Which strain along [0001] under uniaxial stress gives ZnS (P6_3mc) a transverse strain of -0.28 %, allowing 0.06 %? The answer comes from calculations with SevenNet-0, run in SevenNet 0.13.0. Runs can only be done at -2.4, -1.2, +1.2 and +2.4 %. Nothing in between is available.

At -2.4 %, the first calculation yields 0.63 %.

So far the result is too high. It is known that a crystal that is stretched in one direction usually shrinks across it. This points to -1.2 % as the next setting, and it gives 0.31 %.

A straight line through the last two runs reaches the target at about +1.0 %. The nearest available setting is +1.2 %, which gives -0.30 %.

The target of -0.28 % is met within the tolerance, and the search finishes after three runs.